For SrAg2Hg (Cmcm), we look for the strain along [001] under uniaxial stress that gives a volume per atom of 25.55 Å³, to within 0.01 Å³. Each run is a PBE calculation in CP2K. We can carry out runs at 0, +1.2, +2.4 and +3.6 % and at no other settings.

At +3.6 %, the starting point, the result is 25.70 Å³. So far the value is too high. Physics gives a clear hint here: stretching a crystal usually gives it more volume. Following that hint, we move to +1.2 % and obtain 25.55 Å³. The search is finished, since this value is close enough to 25.55 Å³. It took two runs.